The target is an effective electron mass of 0.730 mₑ within 0.050 mₑ. Candidates are 12 crystals that contain scandium, calculated successively with r2SCAN in the unnamed code.

The band gap of each candidate is known from earlier calculations, as listed below.

```
candidate,band gap (eV)
Y2Sc3AlN6 (C2/m),0.6
ScAlGa2N4 (P-42m),3.0
LaSc2S4Br (P4/mmm),1.0
LaLuSc2O6 (I-42m),3.9
Sc2Ga5InN8 (P-42m),2.4
YSc2N3 (P-3m1),0.4
ScPb2BiO6 (Fm-3m),2.6
YSc8Ga2InN12 (C2/m),0.8
ScGaN2O8 (P-4),4.4
YSc3AlN5 (R3m),0.5
Y3ScAl4In4N12 (P3m1),2.0
ScNbO4 (C2/c),3.8
```

Earlier results show that crystals that contain scandium with a larger band gap mostly have a larger effective electron mass. The selection follows this trend.

First, ScGaN2O8 is calculated: 2.538 mₑ. Since the value lies above the target, we turn to Y2Sc3AlN6, whose band gap is smaller at 0.6 eV. It gives 0.278 mₑ. A straight line through the last two results puts the target at a band gap of about 1.4 eV. Of the remaining candidates, LaSc2S4Br (1.0 eV) comes nearest and gives 0.736 mₑ. This crystal meets the target of 0.730 mₑ, ending the search after three runs.